Screening films that contain sulfur for ionisation energy

Which of 13 films that contain sulfur has an ionisation energy of 6.6 eV, within 0.1 eV? The ionisation energy is calculated with PBE in VASP, one candidate at a time. Earlier calculations provide the mean nearest-neighbour distance of all candidates. They are listed here.

```
candidate       crystal structure                    film  mean nearest-neighbour distance (Å)
ZnS(11-20)                    R3m                   7.7 Å                                2.292
CoSbS(001)                  P2_13                   5.8 Å                                2.284
ZnHgTeS(11-20)               P3m1                   8.6 Å                                2.441
Sr2SO(11-20)                 R-3m                   4.0 Å                                2.452
K2TaAgS4(010)                Fddd                  16.9 Å                                2.565
Hf2SO3(100)                     –  10 Å, S at the surface                                2.101
Cd5Se4S(11-20)                R3m                   6.5 Å                                2.599
Cd3TeSeS(100)                Imm2                   4.4 Å                                2.580
InCuSeS(11-20)               P3m1                   6.0 Å                                2.384
KYS2(11-20)                  R-3m                   6.1 Å                                2.783
MgZnSeS(11-20)               P3m1                   4.1 Å                                2.334
Hf5S2O8(001)                    –  13 Å, S at the surface                                2.116
Ca3Se2S(11-20)              P-6m2                  10.2 Å                                2.819
```

The choice among films that contain sulfur is guided by earlier results. Within films that contain sulfur, a larger mean nearest-neighbour distance mostly comes with a lower ionisation energy.

First, KYS2(11-20) is calculated: 4.3 eV. With the value too low, the next candidate is CoSbS(001), with a smaller mean nearest-neighbour distance (2.284 Å). It yields 4.4 eV. This is too low, so a crystal with a smaller mean nearest-neighbour distance is next: Hf2SO3(100), at 2.101 Å. It gives 6.6 eV. This crystal meets the target of 6.6 eV, so the search stops here.